Our question: among 10 crystals of space group P6_3mc that contain phosphorus, which one has a minimum direct gap of 1.2 eV, to within 0.1 eV? Each candidate is calculated separately with PBEsol in VASP 6.6.1.

The table below gives the mean atomic mass of each candidate, which we know beforehand.

| candidate | mean atomic mass (u) |
|---|---|
| AlGa2P3 | 43 |
| Ga4SbP3 | 62 |
| NaSnP | 58 |
| KSnP | 63 |
| Ga3As2P | 65 |
| Ga2InP3 | 58 |
| LiAlPF | 21 |
| AlPO4 | 20 |
| Al3As2P | 44 |
| CaAlPO | 29 |

Earlier results for crystals of space group P6_3mc that contain phosphorus show that those with a higher mean atomic mass mostly have a smaller minimum direct gap. We can use this to guide our choice.

To begin, we take Al3As2P, which gives 1.8 eV.

To bring the value down toward the target, we try NaSnP, with a higher mean atomic mass of 58 u. The result is 1.2 eV.

This lies within the tolerance, so the search ends with this crystal.